Task: find the shear strain between [110] and [001] at which the mean nearest-neighbour distance of BP (zinc blende) reaches 1.977 Å, within 0.001 Å. We answer this with optB88-vdW calculations in SIESTA. Only the settings 0, +1.12, +2.25 and +3.38 % can be used for the runs.

Run 1 is at 0 %. We get 1.991 Å.

The first run used the setting at one end of the range, and its value is too high. Only settings on one side are left. The next run uses +1.12 %. It gives 1.984 Å.

A linear estimate from the last two runs gives about +2.2 %. The nearest setting available is +2.25 %. There we get 1.977 Å.

We are close enough to 1.977 Å now, so we stop. In total we made three runs.